Our goal is a density of 5.96 g/cm³, within 0.20 g/cm³, and the candidates are 12 crystals that contain selenium. Each is calculated separately with MACE-MPA-0 using MACE. The following table gives the known mean atomic mass of each candidate.

```
candidate    structure  mean atomic mass (u)
HfNbSe4          P-4m2                    98
Zr2HfSe6         P-3m1                    93
Li2Al2SeS3          C2                    30
Zn2Cd2Te3Se        R3m                   102
GeSn2Se3         P-3m1                    91
NaCuSe          P4/nmm                    55
ZnPb6Se7          R-3m                   133
MgPbSe2         I4/mcm                    97
LaTlSe2           R-3m                   125
KSe3Cl             R3m                    62
Sc3BiSe2O4        Amm2                    57
Cu2GeSe3          Imm2                    73
```

In earlier results for crystals that contain selenium, a higher mean atomic mass has mostly been accompanied by a higher density. We use this trend to decide which of the candidates to examine.

Our first calculation is for NaCuSe, and it returns a density of 4.75 g/cm³.

That result is too low, so a crystal with a higher mean atomic mass comes next: Cu2GeSe3, whose mean atomic mass is 73 u. It gives 5.44 g/cm³.

A straight line through the last two results puts the target at a mean atomic mass of about 87 u. Of the candidates left, GeSn2Se3 comes nearest, at 91 u, and it gives 5.85 g/cm³.

With that, the search is over, since this crystal matches the target within the tolerance after three runs.